For CdTe (wurtzite), I want to know at which strain along [1-100] under uniaxial stress the volume per atom equals 33.916 Å³ to within 0.010 Å³. I run GPAW with PBEsol at a series of settings to find out. For this question I am limited to the settings -1, -0.5, 0, +0.5 and +1 %, and I cannot place runs between them.

I started at -1 %, which gives 33.757 Å³. The value so far was too low. Since stretching a crystal usually gives it more volume, I moved to -0.5 %, on the side this points to, and obtained 33.812 Å³.

A straight line through the last two runs reaches the target at about +0.45 %. The nearest available setting is +0.5 %, which gives 33.923 Å³. This result lies within the tolerance, and I ended the search at this point.

I have collected every run mentioned above in the following table, in the order in which I made them.

| strain (%) | volume per atom (Å³) |
|---|---|
| -1 | 33.757 |
| -0.5 | 33.812 |
| 0.5 | 33.923 |